This run series determines the biaxial strain in the (0001) plane at which the density of CrMoC2 (R-3m) reaches 7.303 g/cm³, within 0.020 g/cm³. Each run is an rSCAN calculation in VASP 6.6.1. Only the settings -2, -1, 0, +1 and +2 % are available for runs.

The search starts at 0 %. The result is 7.391 g/cm³.
The current value is too high. It is known that stretching a crystal usually lowers its density. The search therefore moves to +2 %, which gives 7.223 g/cm³.
The linear estimate through the two latest points is +1.0 %. Rounded to an available setting, this is +1 %. The calculation there gives 7.308 g/cm³.
The result matches the target of 7.303 g/cm³ within the tolerance. No further runs are needed.